For Hg2SeS (P3m1), the question is which biaxial strain in the (0001) plane brings the maximum zone-centre phonon frequency without LO shift to 232.65 cm⁻¹, within 0.50 cm⁻¹. Runs with PBE in GPAW 26.7.0 settle it. Only a discrete set of settings can be examined here, namely -2.25, -1.5, -0.75 and 0 %.

At −2.25 %, the starting point, the result is 236.73 cm⁻¹.
The first run used a setting at one end of the available range, and its value came out too high. Only the settings on one side of it therefore remain, and the next is −0.75 %, which gives 229.74 cm⁻¹.
The last two runs, joined by a straight line, point to roughly −1.37 %. At −1.5 %, the nearest available setting, the result is 232.95 cm⁻¹.
That is within the tolerance, and the search stops here.